Picking a crystal by maximum zone-centre phonon frequency without LO shift from crystals that contain lanthanum

Aim: find which of 13 crystals that contain lanthanum reaches a maximum zone-centre phonon frequency without LO shift of 583.20 cm⁻¹, give or take 20.00 cm⁻¹. Method MACE-MPA-0, program MACE, one crystal at a time.

Known mean atomic mass of each candidate:

```
candidate,structure,mean atomic mass (u)
NaLaHf2O6,P4/mmm,61.5
BaLaBi,I4/mmm,161.7
LaTaSn2O6,C2/m,65.3
LaNbSe4,C2/c,91.3
LaAgTeS,P2_1/c,101.6
Ba2LaVCu2O8,P4/mmm,51.4
La4Pt3O10,I4/mmm,76.5
LaLuTa2O8,C2,67.0
La2ScInO6,Fm-3m,53.4
LaNi4Au,P-6m2,95.1
La2TiAl3O9,Cmmm,36.7
Li2LaGa,Heusler,55.6
La2SnPbO6,P4/mmm,70.0
```

My choice follows earlier results for crystals that contain lanthanum, in which a higher mean atomic mass mostly came with a lower maximum zone-centre phonon frequency without LO shift.

I begin with La2ScInO6 and get 778.84 cm⁻¹. That is above the target. I move to a higher mean atomic mass and take La4Pt3O10 (76.5 u), which gives 582.54 cm⁻¹. This crystal meets the target of 583.20 cm⁻¹, and the search is over.